### Finding the biaxial strain in the (010) plane that gives Zn3Te2S (Cm) the wanted density

We want to find the biaxial strain in the (010) plane at which Zn3Te2S (Cm) has a density of 4.89 g/cm³, give or take 0.02 g/cm³. To find it, we run PET-OMat-S in UPET. Runs exist for -3, -1.5, 0, +1.5 and +3 %. Those are the only settings we can pick from.

We start at 0 % and get 5.10 g/cm³.
The current value is too high. It is known that stretching a crystal usually lowers its density. Following that, the next setting is +3 %, with a result of 4.89 g/cm³.
That meets the target of 4.89 g/cm³ within the tolerance. The search took two runs in total.